### Which of the crystals that contain arsenic has the wanted effective hole mass

We seek, among 10 crystals that contain arsenic, one with an effective hole mass of 0.38 mₑ (tolerance 0.01 mₑ). Candidates are calculated one by one with r2SCAN in the unnamed plane-wave code. We begin with the minimum direct gap of each candidate, known from earlier calculations.

\begin{tabular}{lr}
\hline
candidate & minimum direct gap (eV) \\
\hline
AlIn4As5 (R3m) & 0.42 \\
Ga5As4P (Cm) & 1.21 \\
LaAl2AsO6 (R32) & 1.34 \\
Ga4As3P (Amm2) & 1.23 \\
Al5AsP4 (Imm2) & 1.78 \\
Ga5As2P3 (Imm2) & 1.68 \\
Al3As2P (Imm2) & 1.95 \\
Ba2ZnAsN (P2\_1/m) & 0.97 \\
AlGa4Sb3AsP (Cm) & 0.83 \\
Al4CdAs4Te (R3m) & 1.27 \\
\hline
\end{tabular}

In earlier results for crystals that contain arsenic, the minimum direct gap and effective hole mass mostly rise together, a larger minimum direct gap going with a larger effective hole mass. This shapes the choice. Starting with Ba2ZnAsN, the calculated effective hole mass is 0.31 mₑ. The value is too low. Moving to a larger minimum direct gap, Ga5As4P (1.21 eV) gives 0.14 mₑ. For Ga5As4P the value moved the wrong way, so the minimum direct gap is clearly not the only factor. The search carries on. Since the value falls short of the target, we choose a larger minimum direct gap: LaAl2AsO6 (1.34 eV), which gives 1.77 mₑ. A linear estimate from the last two results gives a minimum direct gap of roughly 1.23 eV. The closest remaining candidate is Ga4As3P, at 1.23 eV, which gives 0.15 mₑ. A straight line through the last two results puts the target at a minimum direct gap of about 1.25 eV. Of those left, Al4CdAs4Te is nearest (1.27 eV) and gives 0.39 mₑ. This is the crystal we were looking for, so the search ends here.